## Search among crystals of space group Pmm2 for a wanted Young's modulus

Here the question is which of 8 crystals of space group Pmm2 reaches a Young's modulus of 71.6 GPa within 6.0 GPa, answered by calculating one candidate at a time with PET-OMat-S in UPET. Earlier calculations provide the volume per atom of each candidate, as given in the table below.

```
candidate    volume per atom (Å³)
GaCuAg5Sn                   17.70
Si2SnC                      17.89
TaNiSi2                     14.12
Mn4Fe3CoPt4                 13.33
Co3Ni2Cu3                   11.16
BaTiH2Se2                   17.35
Cu3SbTe4                    28.55
MgCuSeS                     22.04
```

Earlier results for crystals of space group Pmm2 show that those with a larger volume per atom mostly have a lower Young's modulus. This trend guided the choice of candidates.

The search opens with Co3Ni2Cu3, whose Young's modulus comes out at 188.3 GPa.

As the value is above the target, MgCuSeS is chosen next for its larger volume per atom of 22.04 Å³, and it gives 29.9 GPa.

From a straight line through the two most recent results, the target corresponds to a volume per atom of roughly 19.18 Å³. The nearest remaining candidate, Si2SnC (17.89 Å³), gives 75.4 GPa.

The search thus ends with this crystal, which meets the target within the tolerance.